## Choosing a crystal with a set longitudinal speed of sound from a group of crystals with the zinc-blende structure

The task was to find which of 10 crystals with the zinc-blende structure had a longitudinal speed of sound of 4.27 km/s, within 0.30 km/s. The longitudinal speed of sound was calculated with PW91 in VASP for one candidate at a time. Before the search began, the mean atomic mass of each candidate was known. It is given below.

```
candidate  mean atomic mass (u)
BAs                        42.9
HgS                       116.3
AlAs                       51.0
GaAs                       72.3
CuI                        95.2
SiC                        20.0
InAs                       94.9
SiGe                       50.4
AlN                        20.5
CuCl                       49.5
```

Since earlier results for crystals with the zinc-blende structure mostly paired a higher mean atomic mass with a lower longitudinal speed of sound, this was used to decide which candidate to try.

The search began with SiC. Its longitudinal speed of sound came out as 12.08 km/s. To bring the value down, a candidate with a higher mean atomic mass was needed. The choice was CuI, at 95.2 u, and its result was 3.25 km/s. A linear estimate from the last two results placed the target at a mean atomic mass of about 86.5 u. The nearest candidate left was InAs (94.9 u), which gave 3.92 km/s. Because the result was too low, the search turned to a lower mean atomic mass. GaAs, with a mean atomic mass of 72.3 u, gave 4.78 km/s. After four runs, the search ended without a match. Based on the results so far and the rule that guided the search, the wanted crystal should have had a mean atomic mass between 72.3 u and 94.9 u, but none of the untried candidates fell in that range. The closest result was that of InAs, at 3.92 km/s.